For Ta2NbN3 (P-62m), the question is which thickness of a film with (10-10) faces gives a mean nearest-neighbour distance of 2.0554 Å, within 0.0030 Å. Calculations with PBEsol, run in VASP 6.6.1, are used to answer it. The data set covers the settings 4.5, 9, 13.5 and 18 Å and no others.

At 9 Å, the starting point, the result is 2.0299 Å.

Too low so far. A second point is needed to see the direction, and the run at 18 Å gives 2.0549 Å. Since this lies within the tolerance, the search is finished.